Runs with PBE in the unnamed code are to find the biaxial strain in the (001) plane at which the volume per atom of Al3In2As5 (C2) is 26.00 Å³, within 0.06 Å³. Only -2, -1, 0, +1 and +2 % are available as settings.

Start at 0 %, giving 25.66 Å³. Stretching a crystal usually gives it more volume. With the value too low, this points to +1 %, which gives 25.98 Å³. This lies within tolerance. No further runs are needed.